I looked for one of 16 films with (11-20) faces with an ionisation energy of 5.5 eV within 0.1 eV, calculating the candidates one by one with RPBE in GPAW 26.7.0. The crystal structures themselves come from an earlier relaxation with PBEsol.

Earlier calculations already give us the band gap for every candidate, listed here:

<table>
<tr><th>candidate</th><th>crystal structure</th><th>film</th><th>band gap (eV)</th></tr>
<tr><td>GaInAsN(11-20)</td><td>P3m1</td><td>7.2 Å</td><td>0.307</td></tr>
<tr><td>MgZnSe2(11-20)</td><td>R3m</td><td>4.1 Å</td><td>2.839</td></tr>
<tr><td>GaInSbP(11-20)</td><td>R3m</td><td>8.4 Å</td><td>0.939</td></tr>
<tr><td>Hg2SeS(11-20)</td><td>P3m1</td><td>4.3 Å</td><td>1.689</td></tr>
<tr><td>SiC2(11-20)</td><td>P-3m1</td><td>4.4 Å</td><td>0.187</td></tr>
<tr><td>TaSi3C4(11-20)</td><td>P3m1</td><td>6.3 Å</td><td>0.463</td></tr>
<tr><td>Ga2Te3(11-20)</td><td>R-3m</td><td>4.1 Å</td><td>1.129</td></tr>
<tr><td>Zn4TeS3(11-20)</td><td>P3m1</td><td>9.8 Å</td><td>1.880</td></tr>
<tr><td>Ca2IN(11-20)</td><td>R-3m</td><td>5.6 Å</td><td>0.633</td></tr>
<tr><td>GaBP2(11-20)</td><td>P3m1</td><td>3.5 Å</td><td>1.316</td></tr>
<tr><td>SnGeSiC(11-20)</td><td>P3m1</td><td>7.4 Å</td><td>0.323</td></tr>
<tr><td>In2SbP(11-20)</td><td>R3m</td><td>4.4 Å</td><td>1.622</td></tr>
<tr><td>GaAlN2(11-20)</td><td>–</td><td>8 Å, Ga at the surface</td><td>2.228</td></tr>
<tr><td>ScAgS2(11-20)</td><td>R3m</td><td>7.4 Å</td><td>1.736</td></tr>
<tr><td>CdZnS2(11-20)</td><td>P3m1</td><td>5.9 Å</td><td>2.441</td></tr>
<tr><td>In2SbN(11-20)</td><td>R3m</td><td>3.9 Å</td><td>1.124</td></tr>
</table>

For films with (11-20) faces, previous results suggest that where the band gap is larger, the ionisation energy is mostly higher too. I let that guide the search.

First up was Ca2IN(11-20), at 3.0 eV.

Too low, so I moved to a crystal with a larger band gap, namely MgZnSe2(11-20) (2.839 eV), which gave 6.0 eV.

Going by a straight line through the last two results, the target should lie at a band gap near 2.471 eV. I chose CdZnS2(11-20) (2.441 eV), the closest of those not yet tried, and got 6.0 eV.

Since the result is above the target, I picked Zn4TeS3(11-20), whose band gap is smaller, at 1.880 eV. It came out at 5.2 eV.

Drawing a straight line through the two latest results gives about 2.090 eV for the band gap. GaAlN2(11-20), at 2.228 eV, is the nearest of the remaining crystals, and its result was 5.6 eV.

This crystal fits the target, so no further candidates needed checking.